At which biaxial strain in the (001) plane does the mean nearest-neighbour distance of LaAlO3 (cubic perovskite) reach 2.0351 Å, to within 0.0020 Å? Calculations with PBEsol in VASP are used to find out. A run may be requested at -1.5, -0.75, 0, +0.75 and +1.5 %, but not at any other setting.

At -0.75 %, the starting point, the result is 2.0314 Å.

The value so far is too low. Since stretching a crystal usually moves its atoms apart, the next setting to try is 0 %, which gives 2.0418 Å. The target of 2.0351 Å lies between the results for -0.75 % and 0 %, which are neighbouring settings, yet neither result falls within the tolerance. The closer of the two is -0.75 %, with 2.0314 Å. A straight line between the two results reaches the target at about -0.48 %.